## Screening films with (010) faces that contain tellurium for a target electron affinity

We search 11 films with (010) faces that contain tellurium for a crystal whose electron affinity is 3.25 eV to within 0.04 eV. Each candidate is calculated separately with HSE06@PBE, using GPAW. Before these calculations, all structures were relaxed with a different method, PBEsol. Earlier calculations provide the band gap of all candidates, listed here.

```
candidate          crystal structure                     film  band gap (eV)
Ga4TeSe5(010)                      –  12 Å, Te at the surface          1.906
ZnBe2CdTe3Se(010)                 Cm                    8.2 Å          2.937
Ge2TeS(010)                       Cm                    9.9 Å          0.954
GeTe2O6(010)                  P2_1/c                   13.7 Å          4.003
ZnCd3HgTe5(010)                   Cm                    4.5 Å          2.569
Bi3SbTe3S3(010)                   Cm                    4.2 Å          2.403
Ge5Te3S2(010)                     Cm                    8.0 Å          1.187
CsInTe3(010)                  P2_1/c                    6.6 Å          2.417
Ge4Sn2Te3Se3(010)                 Cm                    6.3 Å          0.925
SnPb2TeSe2(010)                 Imm2                   12.4 Å          0.958
Pb2Bi2Te5(010)                    Cm                   12.7 Å          1.371
```

The choice is guided by earlier results for films with (010) faces that contain tellurium, in which a larger band gap mostly goes with a smaller electron affinity.

1. Ge2TeS(010) is the first candidate. Its result is 3.96 eV.
2. This is too high, so we move to a crystal with a larger band gap: CsInTe3(010), with 2.417 eV. It gives 2.55 eV.
3. From a straight line through the two most recent results, the target corresponds to a band gap of about 1.691 eV. The closest remaining crystal is Ga4TeSe5(010) (1.906 eV), with a result of 3.73 eV.
4. A linear estimate from the last two results places the target near a band gap of 2.114 eV. The nearest remaining candidate is Bi3SbTe3S3(010) (2.403 eV), which yields 3.19 eV.

The outcome of this search is negative. Based on the results in hand and on the rule that steered the choice of candidates, we expected the right crystal to have a band gap somewhere between 1.906 eV and 2.403 eV. The remaining candidates all lie outside that range, so no further run was set up. Of the crystals computed, Bi3SbTe3S3(010) gave the nearest value, 3.19 eV.